### Adjusting the biaxial strain in the (001) plane to obtain a given density in BaSrZr2O6 (P4/mmm)

This section describes how I searched for the biaxial strain in the (001) plane at which the density of BaSrZr2O6 (P4/mmm) equals 5.660 g/cm³ within 0.010 g/cm³, with calculations at the rigid-ion Morse level in LAMMPS. Only -1.5, -0.75, 0, +0.75 and +1.5 % can be used as settings.

I started at 0 %, which gives 5.734 g/cm³.

At this point the result was too high. It is known that stretching a crystal usually lowers its density, so the next run used +1.5 % and gave 5.598 g/cm³.

A linear estimate from the last two points gives about +0.82 %, so I chose the nearest available setting, +0.75 %. This yields 5.666 g/cm³.

That is close enough to the target of 5.660 g/cm³, and no further runs were needed.